Finding the biaxial strain in the (0001) plane that gives ZnCdTe2 (R3m) a set mean nearest-neighbour distance

At which biaxial strain in the (0001) plane would the mean nearest-neighbour distance of ZnCdTe2 (R3m) come to 2.629 Å, within 0.002 Å? We answered this with bond-order runs in LAMMPS. The available runs covered -4.5, -3, -1.5 and 0 % and no other settings.

We started at 0 %, which gave 2.665 Å. Because stretching a crystal usually moves its atoms apart, and the value so far was too high, we moved to -3 %. It gave 2.642 Å. A linear estimate from the last two runs put the target near -4.7 %, so we ran at -4.5 %, the closest setting available. It gave 2.629 Å. The value was within the tolerance, which ended the search.